This section follows a search for the pressure at which the lattice parameter b of TaNb3O8 (C2/m) equals 5.683 Å within 0.006 Å, using PBEsol in VASP 6.6.1. We cannot choose the setting freely, because runs are possible only at 0, 5, 10 and 15 GPa.

The first run, at 0 GPa, gives 5.765 Å. Our current result is too high. We know from physics that pressure usually shortens the lattice parameters. This points to 5 GPa as the next setting, and the calculation gives 5.723 Å. From a straight line through the two latest points, the target should lie near 9.8 GPa. The closest setting available, 10 GPa, yields 5.685 Å. This result is close enough to the target of 5.683 Å, and the search stops after three runs.